Crystals of four elements screened for a given bulk modulus

The bulk modulus was to come to 30 GPa, within 5 GPa, for one of 10 crystals of four elements. The candidates were calculated singly with PET-OMAD-S in UPET.

For each candidate the mean nearest-neighbour distance was known from earlier calculations, as listed in the following table.

| candidate | structure | mean nearest-neighbour distance (Å) |
|---|---|---|
| Y3Sc2Al3N8 | Cm | 2.1779 |
| Al2In2SbP3 | Cmm2 | 2.4671 |
| AlB2AsP2 | I-4m2 | 2.0783 |
| Cs2InAuCl6 | P4/mmm | 2.7359 |
| Rb2NbVO6 | Fm-3m | 2.0964 |
| MgZnGe2O6 | R3 | 1.9018 |
| TiNb4AlC2 | P-6m2 | 2.3539 |
| Si3Ge2SnC2 | P3m1 | 2.0787 |
| Ca2Mg3CdSb4 | Cm | 2.9103 |
| Si3Ge3PbC | P3m1 | 2.2504 |

For crystals of four elements, a larger mean nearest-neighbour distance had mostly gone with a lower bulk modulus in earlier results, and this was used to decide which candidate to try. For MgZnGe2O6, the first candidate, the bulk modulus came out as 175 GPa. The result was too high. Next came Cs2InAuCl6, with a larger mean nearest-neighbour distance of 2.7359 Å, which gave 29 GPa. That result was within the tolerance, and the search among the crystals ended with this one.